The question was which of 13 crystals of three elements had a band gap of 3.0 eV, within 0.2 eV. We calculated the band gap one candidate at a time, with HSE06 in PySCF. All the crystal structures had been relaxed beforehand with PBEsol, and those were the structures the calculations used. The table below gave the mean atomic mass of each candidate, known before the search started.

| candidate | structure | mean atomic mass (u) |
|---|---|---|
| In4As3P | Amm2 | 89.38 |
| Al2InN3 | P3m1 | 35.13 |
| Cd2AsCl | P3m1 | 83.80 |
| AlB3N4 | P-43m | 14.43 |
| CsCdCl3 | cubic perovskite | 70.33 |
| ZrNF | half-Heusler | 41.41 |
| Al4AsP3 | P3m1 | 34.47 |
| ScAuSi | half-Heusler | 90.00 |
| InAlSb2 | P3m1 | 96.33 |
| HfNF | half-Heusler | 70.50 |
| SnPbO3 | P4mm | 74.78 |
| LaYCl6 | P-6 | 55.06 |
| In3As2P | P3m1 | 87.55 |

For crystals of three elements, earlier results suggested that when the mean atomic mass was higher, the band gap was mostly smaller. That steered the choice.

1. The first candidate was AlB3N4, and its band gap came out as 5.0 eV.
2. Since the result was above the target, we moved to a higher mean atomic mass and took ZrNF (41.41 u), which gave 4.7 eV.
3. It was too high, so we went for a crystal with a higher mean atomic mass. That was CsCdCl3, at 70.33 u, and it came out at 2.9 eV.

That result met the target, and we were done after three runs.